For KLiH2S2 (P-4m2), the question is which pressure gives a density of 2.5 g/cm³, within 0.1 g/cm³. Calculations with PBEsol, run in VASP 6.6.1, are used to answer it. Calculations are available only at the following settings: 0, 4, 8, 12 and 16 GPa.

The first run, at 0 GPa, gives 1.6 g/cm³. The value so far is too low. Since pressure raises the density, the next setting to try is 8 GPa, which gives 2.2 g/cm³.

From the last two runs, a linear estimate places the target at roughly 12.0 GPa. The next run is at 12 GPa, the closest available setting, and yields 2.3 g/cm³. A straight line through the last two runs reaches the target at about 20.0 GPa. The nearest available setting is 16 GPa, which gives 2.5 g/cm³. This is within the tolerance, so the search ends here.